Locating a required effective electron mass among crystals of space group R3m

The question is which of 13 crystals of space group R3m reaches an effective electron mass of 0.06 mₑ to within 0.01 mₑ. Candidates are calculated one after another with r2SCAN+rVV10 in VASP 6.6.1. Geometries were taken from a prior relaxation with PBEsol.

The table below lists the minimum direct gap of each candidate, taken from earlier calculations.

| candidate | minimum direct gap (eV) |
|---|---|
| ZnAlInO4 | 2.361 |
| Cd5Se2S3 | 1.067 |
| TiSi2N4 | 1.991 |
| Zn5Se2S3 | 2.008 |
| Cd4HgTe5 | 0.638 |
| Na2TeBr3Cl3 | 2.611 |
| Y2Sc2AlN5 | 1.383 |
| Si9Ge | 1.737 |
| Sc2AlIn2N5 | 2.031 |
| HfSi2N4 | 2.750 |
| Mg4HgTe5 | 1.134 |
| Y2ScInN4 | 1.881 |
| SiC | 3.354 |

Earlier work on crystals of space group R3m shows that a larger minimum direct gap is mostly found together with a larger effective electron mass, and this is used to direct the search.

The search starts with Zn5Se2S3, which gives 0.17 mₑ. Since the value lies above the target, Si9Ge is chosen for its smaller minimum direct gap of 1.737 eV. Its result is 0.27 mₑ. The outcome for Si9Ge runs counter to the expected tendency. Clearly more than the minimum direct gap matters here. The search is continued. Since the value lies above the target, Cd5Se2S3 is chosen for its smaller minimum direct gap of 1.067 eV. Its result is 0.12 mₑ. Estimate (straight line through the last two results): minimum direct gap about 0.799 eV. Nearest remaining: Cd4HgTe5 (0.638 eV). Result: 0.06 mₑ. The result matches the target of 0.06 mₑ, so this crystal is the one looked for, found after four runs.